## Finding the pressure at which SrO (CsCl type) reaches a target change in volume per atom

Here the task is to tune the pressure until the change in volume per atom of SrO (CsCl type) is -4.53 %, within 0.40 %. The runs are done with r2SCAN in VASP 6.6.1. You can only run the calculation at the following settings: 5, 10, 15 and 20 GPa.

At 20 GPa, the first calculation gives -13.28 %. With 15 GPa, the next run gives -10.78 %. This is the only direction left, because the first run used the last setting at one end of the range and its value was too low. Fitting a straight line through the last two runs gives about 2.5 GPa for the target. The next run is therefore at 5 GPa, the nearest available setting, and gives -4.36 %. We are within the tolerance now, so the search stops here after three runs.